Our question is at what biaxial strain in the (0001) plane the volume per atom of MgNi2Te3 (P6_322) reaches 21.01 Å³, allowing a tolerance of 0.02 Å³. To answer it, we run calculations with PET-OMat-S in UPET. Only -1.6, -0.8, 0, +0.8 and +1.6 % are available as settings for the runs, and any answer must be chosen from among them.

A first run at 0 % gives us 21.10 Å³. Since the result so far is too high and since stretching a crystal usually gives it more volume, the sensible next step is -1.6 %. Running it gives 20.89 Å³.

From a linear estimate based on the latest two runs, the target should be reached at about -0.69 %. We choose -0.8 % as the nearest setting and obtain 21.00 Å³. The result lies within the tolerance, which means the search is finished. Reaching 21.01 Å³ took three runs.